The task is to find, among 9 crystals that contain indium, one whose elastic constant C13 is 94.7 GPa to within 3.0 GPa. Each candidate is calculated in turn with PBE in the unnamed code.

From earlier calculations we already know the formation energy of every candidate. These values are collected in the following table.

| candidate | formation energy (eV/atom) |
|---|---|
| GaIn2Sb2N (P3m1) | 0.206 |
| GaInSe3 (P6_3/mmc) | -0.376 |
| ScInCu2O4 (P-3m1) | -1.736 |
| InSb (wurtzite) | -0.112 |
| GaInBAs3 (P3m1) | 0.066 |
| In4P3N (R3m) | -0.031 |
| InCuO2 (P6_3/mmc) | -1.114 |
| GaInS3 (P6_3/mmc) | -0.480 |
| GaInO3 (P6_3/mmc) | -1.688 |

For crystals that contain indium, earlier results give a useful rule: the formation energy and the elastic constant C13 mostly move in opposite directions, so a higher formation energy points to a lower elastic constant C13. We let this guide the search.

1. The search starts at InSb, and the elastic constant C13 we obtain is 18.5 GPa.
2. Since we are below the target, we move to a lower formation energy. The candidate is GaInO3 (-1.688 eV/atom), and it gives 118.9 GPa.
3. Fitting a straight line through the last two points, we aim for a formation energy of about -1.308 eV/atom. That leads us to InCuO2 (-1.114 eV/atom), which gives 93.1 GPa.

That is within the tolerance, so this crystal is the one we wanted.